Crystals that contain tin: selection of a candidate by formation energy

The question addressed is which of 9 crystals that contain tin reaches a formation energy of -0.6213 eV/atom, within 0.0400 eV/atom. The formation energy is obtained candidate by candidate from PBE+D3(BJ) calculations in GPAW 26.7.0. The following table gives the known mean atomic mass for every candidate.

```
candidate	structure	mean atomic mass (u)
Sn4Te4SeS3	P3m1	96.70
Hf2TiSnS8	P2/m	65.00
W2Sn2SeS7	Cm	75.71
Sn2SeS3	Pm	68.76
ZnSnO3	C2/m	46.42
MgSn3O4	Amm2	55.55
NbSn3S8	P-3m1	58.79
TaSn2Se2S4	P3m1	78.28
VSn3SeS7	P3m1	59.21
```

In earlier results for crystals that contain tin, the crystals with a higher mean atomic mass mostly also have a higher formation energy. The search makes use of this. Hf2TiSnS8 is calculated first. Its formation energy is -1.3066 eV/atom. The value is below the target. A higher mean atomic mass is therefore sought, and TaSn2Se2S4 (78.28 u) is calculated next, giving -0.6256 eV/atom. This crystal therefore meets the target of -0.6213 eV/atom, and the search concludes after two runs.